We ask at which strain along [100] under uniaxial stress the volume per atom of TiSi (Cmmm) reaches 14.05 Å³, within 0.01 Å³. PBEsol calculations in VASP answer this. Calculations are available only at -2, -1, 0, +1 and +2 %.

At +2 %, the result is 14.15 Å³. The current result is too high. It is known that stretching a crystal usually gives it more volume. The search therefore moves to 0 %, which gives 14.11 Å³.

A straight line through the last two runs reaches the target at about -3.0 %. The nearest available setting is -2 %. It gives 14.05 Å³. The tolerance is met, and the search ends here.